Searching crystals with the cubic perovskite structure for a target transverse speed of sound

Target: a transverse speed of sound of 3.24 km/s ± 0.06 km/s, among 8 crystals with the cubic perovskite structure. Each transverse speed of sound is calculated individually with revPBE in SIESTA 5.4.2.

Known values of the mean atomic mass for the candidates:

```
candidate  mean atomic mass (u)
LaScO3                       46
CaSiO3                       23
SnSiO3                       39
BaZrO3                       55
BaTaO3                       73
SiPbO3                       57
GeSiO3                       30
ScInO3                       42
```

Among crystals with the cubic perovskite structure, a higher mean atomic mass has mostly gone with a lower transverse speed of sound in earlier results. The search uses this to pick candidates.

For GeSiO3, the first candidate, the calculated transverse speed of sound is 4.84 km/s.

The result is above the target. We move to a higher mean atomic mass and try SiPbO3 (57 u), which gives 3.58 km/s.

Too high. The next candidate, BaTaO3, has a higher mean atomic mass of 73 u and gives 3.24 km/s.

BaTaO3 meets the target of 3.24 km/s with 3.24 km/s, after three runs.